### Picking a candidate from crystals of space group P-3m1 that contain tin by elastic constant C12

We are looking among 12 crystals of space group P-3m1 that contain tin for one with an elastic constant C12 of 36.9 GPa, give or take 3.0 GPa. Candidates are calculated one by one with PBEsol in VASP. For each candidate, the mean nearest-neighbour distance from earlier calculations is listed below.

| candidate | mean nearest-neighbour distance (Å) |
|---|---|
| Cd2SnS3 | 2.741 |
| Sn3TeSe2 | 3.008 |
| Ba3ZrSn2O9 | 2.241 |
| NiAgSn2 | 2.621 |
| CaSn2Sb2 | 3.076 |
| Y3Mg2Sn | 3.156 |
| ZnNiSn2 | 2.554 |
| BaSn2 | 3.111 |
| GeSn | 2.612 |
| CuAgSn2 | 2.670 |
| Mg4ZnSnO6 | 2.147 |
| Si3Sn | 2.415 |

Among crystals of space group P-3m1 that contain tin, those with a larger mean nearest-neighbour distance mostly have a lower elastic constant C12, judging by earlier results. That shapes which candidate we try.

We start with Si3Sn. Its elastic constant C12 is 52.6 GPa. Above target, so on to NiAgSn2, where the mean nearest-neighbour distance is larger (2.621 Å). It gives 80.3 GPa. The result for NiAgSn2 moved away from the target, against the rule of thumb, so mean nearest-neighbour distance is clearly not the whole story. We carry on. Since the value is too high, we try Y3Mg2Sn, which has a larger mean nearest-neighbour distance of 3.156 Å. Result: 34.1 GPa. The search is done, since this crystal is the match. Total: three runs.